## Which of the films with (110) faces has the electron affinity we need

Among 12 films with (110) faces, the aim was to find one whose electron affinity is 1.86 eV, give or take 0.10 eV. Each candidate was calculated in turn with HSE06@PBE, using GPAW 26.7.0. The crystal structures themselves come from an earlier relaxation with PBEsol. For each candidate, the band gap is known from earlier work, and I've listed it below.

| candidate | crystal structure | film | band gap (eV) |
|---|---|---|---|
| SnSeS(110) | Imma | 8.0 Å | 1.47 |
| HgS(110) | – | 10 Å, S at the surface | 1.29 |
| MgZnO2(110) | – | 8 Å, Zn at the surface | 2.98 |
| NaSi2N3(110) | Cmc2_1 | 4.8 Å | 3.92 |
| ZnSe(110) | zinc blende | 8.0 Å | 2.91 |
| Hf3Sn3Te2S10(110) | – | 8 Å, Te at the surface | 1.06 |
| Ga2SbAs(110) | – | 8 Å, Sb at the surface | 1.09 |
| InAlSb2(110) | I-42d | 9.0 Å | 1.27 |
| AlAs(110) | zinc blende | 14.1 Å | 1.46 |
| Zn3Se2S(110) | – | 12 Å, S at the surface | 2.71 |
| RbInS2(110) | I-42d | 5.2 Å | 3.66 |
| BeTe(110) | zinc blende | 13.9 Å | 2.17 |

Among films with (110) faces, a larger band gap usually goes with a smaller electron affinity, at least in earlier results. That steered which candidates I picked.

First up was AlAs(110), at 4.28 eV.

Being above the target, this pointed towards a larger band gap, so I took RbInS2(110) next, with a band gap of 3.66 eV, and got 1.92 eV.

This crystal fits the target, so no further candidates needed checking.